**Screening crystals of space group P-4m2 that contain arsenic for a target value of the maximum zone-centre phonon frequency without LO shift**

From 9 crystals of space group P-4m2 that contain arsenic, a crystal is to be identified whose maximum zone-centre phonon frequency without LO shift is 601.9 cm⁻¹, within 20.0 cm⁻¹. The maximum zone-centre phonon frequency without LO shift is obtained one candidate at a time from PBE calculations in VASP.

Earlier calculations give the following values of bulk modulus for the candidates.

```
candidate	bulk modulus (GPa)
Al3Sb2As	54
GaBAs2	87
CdPbAs2	42
GaIn3As2P2	52
AlBAs2	89
InBAs2	74
GaAlAs2	64
In2SbAs	42
AlInAs2	57
```

Earlier results for crystals of space group P-4m2 that contain arsenic show that those with a higher bulk modulus mostly have a higher maximum zone-centre phonon frequency without LO shift. This guides the choice of candidates. For GaIn3As2P2, the first candidate, the calculation gives 306.3 cm⁻¹. The result lies below the target. The next choice is therefore GaBAs2, whose bulk modulus of 87 GPa is higher. Its result is 592.6 cm⁻¹. GaBAs2 meets the target with 592.6 cm⁻¹, after two runs in total.